The task is to find the pressure at which the density of ZnNi2Ge (Heusler) reaches 8.81 g/cm³, within 0.02 g/cm³. PET-OMat-S calculations in UPET 0.3.1 provide the answer. The available runs cover 0, 1.5, 3 and 6 GPa and no settings in between.

A first calculation at 0 GPa returns 8.65 g/cm³. The current result is too low, and pressure raises the density. The search therefore tries 1.5 GPa next and obtains 8.73 g/cm³. The linear estimate from the last two runs puts the target near 3.0 GPa. We run the closest setting, 3 GPa, and get 8.82 g/cm³. That result meets the tolerance, and the search ends after three runs.